MoTe2 (P6_3/mmc) and pressure: a step-by-step search for a wanted minimum direct gap

Our question is at what pressure the minimum direct gap of MoTe2 (P6_3/mmc) reaches 1.027 eV, allowing a tolerance of 0.002 eV. To answer it, we run calculations with LDA in SIESTA. Only 0, 0.5, 1 and 1.5 GPa are available as settings for the runs, and any answer must be chosen from among them.

We begin with a first run at 1 GPa, which gives 0.989 eV.

That lies below the target, and one run alone cannot tell us the direction. A second run at 0 GPa gives 1.032 eV.

The target now lies between the results at 0 GPa and 1 GPa, so the next run is at 0.5 GPa, which lies between them. It gives 1.028 eV.

This is close enough to 1.027 eV to count as a match, so no further runs are needed. In total we made three runs.